A crystal with a target ionisation energy among films that contain arsenic

The question is which of 12 films that contain arsenic has an ionisation energy within 0.05 eV of 4.89 eV. Calculations with LDA in GPAW 26.7.0 are made for one candidate after another. The table below lists the band gap for each candidate. The values come from earlier calculations.

```
candidate          crystal structure                    film  band gap (eV)
GaInSbAs(11-20)                  R3m                   8.5 Å           0.76
Al3AsP2(100)                    Imm2                   3.9 Å           2.09
InAgAsI(11-20)                   R3m                   4.3 Å           1.73
Zn2AsBr(11-20)                   R3m                   4.1 Å           2.32
Ga3Sb2As(100)                  I-4m2                   8.4 Å           0.43
Ga2InSbAs2(11-20)               P3m1                   8.4 Å           0.83
Ga2SbAs(110)                       –  8 Å, Sb at the surface           0.51
GaBSbAs(11-20)                   R3m                   3.8 Å           1.07
AlIn2As2P(010)                    Cm                   6.2 Å           0.40
ZnGeAs2(110)                       –  8 Å, As at the surface           0.30
AlInSbAs(11-20)                 P3m1                   4.3 Å           1.53
B3SbAs2(100)                    Imm2                   3.5 Å           0.96
```

For films that contain arsenic, earlier results link band gap and ionisation energy. Those with a larger band gap mostly have a higher ionisation energy. This relation guides the choice.

Ga2SbAs(110) is calculated first. The result is 4.69 eV. Since the result is too low, Ga2InSbAs2(11-20) is chosen next for its larger band gap of 0.83 eV. It yields 4.86 eV. This value is within the tolerance. The search thus ends after two runs with this crystal.